The question here is which pressure brings the shortest interatomic distance of Ru5Si3 (Pbam) to 2.362 Å, within 0.001 Å. We answer it with PBEsol calculations in the unnamed plane-wave code. The choice is limited to the settings that can actually be calculated, namely -2, -1, 0, 0.3, 0.7, 1.5, 3, 5, 7.5 and 10 GPa.

A first calculation at 0 GPa yields 2.367 Å.

Physics gives a clear hint here, since pressure usually brings the atoms closer together. As the value so far is too high, the next step is 1.5 GPa, which yields 2.363 Å.

This is close enough to the target of 2.362 Å, and the search stops.